What we set out to find was the biaxial strain in the (100) plane that brought the density of WMoTe4 (Cm) to 8.369 g/cm³ within 0.020 g/cm³, using rev-vdW-DF2 calculations in Quantum ESPRESSO. Only the settings -1, 0, +1 and +2 % are admissible for the calculations.

Our first try was at +2 %, which came out at 8.281 g/cm³. Since stretching a crystal usually lowers its density, and our value was too low, we went to 0 % next. It came out at 8.483 g/cm³.

Going by a straight line through the two latest results, the target sat at roughly +1.1 %. The closest setting on offer was +1 %, which came out at 8.379 g/cm³. That landed within the tolerance, which ended the search.

All of the runs from above are collected in the table below, first to last.

```
strain (%)  density (g/cm³)
2                     8.281
0                     8.483
1                     8.379
```